Among 11 crystals of space group Immm, one with a density of 8.32 g/cm³, within 0.20 g/cm³, is wanted. The calculations are done with SevenNet-l3i5 in SevenNet 0.13.0, candidate by candidate. The following table shows the known mean atomic mass of each candidate.

```
candidate,mean atomic mass (u)
GaSnF5,40.5
ZrHf2O6,60.5
Ti2WN3,53.6
Hf3TiO8,59.3
TaNb2N3,68.1
Au4Pt,196.6
Mg5Zn2Se7,57.5
Mg5Zn2S7,34.1
Mg5Zn2O7,26.0
TiSi3O8,21.7
Hf3SiO8,57.6
```

In earlier results for crystals of space group Immm, the mean atomic mass and the density mostly rise together, so a higher mean atomic mass points to a higher density. This guides the choice. The search starts with Mg5Zn2Se7, which gives 4.66 g/cm³. The value falls short of the target, so we go to a higher mean atomic mass. For TaNb2N3 (mean atomic mass 68.1 u), the result is 10.29 g/cm³. The linear estimate from the last two results is a mean atomic mass of about 64.4 u. The closest remaining candidate is ZrHf2O6, with 60.5 u, and it yields 9.08 g/cm³. Too high. The next choice is Hf3SiO8, with a lower mean atomic mass of 57.6 u, and it yields 8.33 g/cm³. This result meets the tolerance, so this crystal is the one we wanted.